# Screening films with (110) faces for a target electron affinity

To find which of 11 films with (110) faces reaches an electron affinity of 1.35 eV, to within 0.10 eV, the candidates go through r2SCAN+D4 calculations in VASP 6.6.1 one at a time. Before these calculations, the crystal structures were relaxed with PBE. The following table lists the band gap of the candidates, known from earlier calculations.

| candidate | crystal structure | film | band gap (eV) |
|---|---|---|---|
| MgO(110) | zinc blende | 9.8 Å | 3.4 |
| AlB2P3(110) | Cmc2_1 | 10.3 Å | 1.3 |
| CsTlI2(110) | – | 11 Å, Tl at the surface | 3.2 |
| KI(110) | CsCl type | 6.1 Å | 3.9 |
| CsI(110) | – | 11 Å, Cs at the surface | 4.1 |
| Al2PN(110) | – | 8 Å, N at the surface | 1.0 |
| CdSe(110) | zinc blende | 11.0 Å | 1.6 |
| AlP(110) | – | 8 Å, P at the surface | 1.8 |
| Al2AsP(110) | – | 8 Å, As at the surface | 1.5 |
| Al2SbP(110) | – | 8 Å, Sb at the surface | 0.4 |
| CsAu(110) | CsCl type | 15.5 Å | 1.6 |

Within films with (110) faces, earlier results link a larger band gap to a smaller electron affinity in most cases. That link steers the choice.

Calculated first, CsAu(110) yields an electron affinity of 2.28 eV. That is too high, so the next candidate should have a larger band gap: AlP(110), at 1.8 eV. It gives 4.27 eV. Here the rule of thumb fails: AlP(110) takes the result away from the target. Clearly the band gap is not the whole story, and the search goes on. Since the result is too high, the search turns to CsI(110), whose band gap is larger at 4.1 eV. Its result is 1.28 eV. That is close enough to the target to end the search, after three runs, with this crystal.